Which of 9 crystals of space group P-43m that contain sulfur has a band gap of 3.207 eV, to within 0.100 eV? The band gap is obtained candidate by candidate from GLLB-SC calculations in GPAW 26.7.0. All structures had been relaxed with PBEsol prior to the calculations reported here.

The table below lists the candidates together with their known mean atomic mass.

```
candidate  mean atomic mass (u)
Be4Se3S                      38
Zn3CdS4                      55
TaCu3S4                      62
Zn4Te3S                      85
Cd4TeS3                      84
MgZn3S4                      44
Mg3ZnS4                      33
Cd4Se3S                      90
Cd4SeS3                      78
```

Earlier calculations on crystals of space group P-43m that contain sulfur indicate that mean atomic mass and band gap mostly move in opposite directions: a higher mean atomic mass usually accompanies a smaller band gap. The candidates are chosen accordingly.

The initial calculation, for Be4Se3S, yields 4.109 eV.

As the result exceeds the target, the next candidate has a higher mean atomic mass. This is Zn3CdS4, at 55 u, which gives 3.243 eV.

This crystal thus meets the target of 3.207 eV within the tolerance and ends the search after two runs.